**Finding a crystal with a chosen band gap among films with (010) faces**

Which of 11 films with (010) faces has a band gap of 2.5 eV, within 0.1 eV? We calculate the band gap one candidate at a time with r2SCAN in the unnamed code.

The mean nearest-neighbour distance of each candidate is known from earlier calculations and is listed in the following table.

```
candidate,crystal structure,film,mean nearest-neighbour distance (Å)
Cu2SiSe3(010),Cc,17.4 Å,2.3079
AlGa3P2N2(010),Cm,5.3 Å,1.9919
Nb2AsP(010),Imm2,5.1 Å,2.5112
LaTaO4(010),C2/c,11.4 Å,1.9552
YWO4(010),Cmmm,13.8 Å,1.9976
BaSrZn2S2O2(010),Amm2,7.7 Å,2.1978
TiPdSi2(010),Pmc2_1,14.3 Å,2.4301
MgAl5(010),C2/m,8.8 Å,2.7487
Cd2HgSeS2(010),Cm,8.3 Å,2.5082
CoNiSi2(010),Pmc2_1,5.7 Å,2.2048
ZrGeO4(010),Cmmm,6.7 Å,1.8993
```

Previous results for films with (010) faces suggest that their band gap mostly falls as the mean nearest-neighbour distance rises, being smaller where the mean nearest-neighbour distance is larger. This relation guided which candidates were tried.

1. We begin with YWO4(010), which gives 0.0 eV.
2. With the result too low, the search moves to ZrGeO4(010), whose mean nearest-neighbour distance of 1.8993 Å is smaller, and obtains 2.4 eV.

This crystal therefore meets the target of 2.5 eV, which completes the search after two runs.